### A target minimum direct gap among crystals that contain lithium

The target is a minimum direct gap of 2.85 eV, with a tolerance of 0.20 eV. There are 8 crystals that contain lithium to choose from. Each minimum direct gap comes from an r2SCAN calculation in VASP 6.6.1. The crystal structures were relaxed with PBEsol before these calculations. Below is the mean atomic mass of each candidate, known before the search.

\begin{tabular}{lr}
\hline
candidate & mean atomic mass (u) \\
\hline
NaLiCl2 (P4/mmm) & 25.2 \\
Li3TaO4 (I4/mmm) & 33.2 \\
KLiBi2O6 (R3) & 56.0 \\
NaLiAl2S4 (C222\_1) & 26.5 \\
CaLiN (Pnma) & 20.3 \\
Na2Li2SeO (R3m) & 25.8 \\
LiHF2 (I4/mcm) & 11.5 \\
LiCuS2 (Pnnm) & 33.7 \\
\hline
\end{tabular}

Candidates are chosen with one trend in mind. In earlier results for crystals that contain lithium, those with a higher mean atomic mass mostly show a smaller minimum direct gap. The first candidate is NaLiCl2. Its minimum direct gap comes out as 6.50 eV. This is too high. So a crystal with a higher mean atomic mass is next: LiCuS2, with 33.7 u. It gives 1.06 eV. A linear estimate from the last two results points to a mean atomic mass near 30.9 u. The closest remaining candidate is Li3TaO4 (33.2 u). Its result is 2.13 eV. This is too low. So a crystal with a lower mean atomic mass is next: NaLiAl2S4, with 26.5 u. It gives 4.17 eV. The search ends here without a match. Based on the results so far and the rule that guided the search, the wanted crystal should have a mean atomic mass between 26.5 u and 33.2 u. None of the untried candidates falls in that range. The closest result was that of Li3TaO4, at 2.13 eV.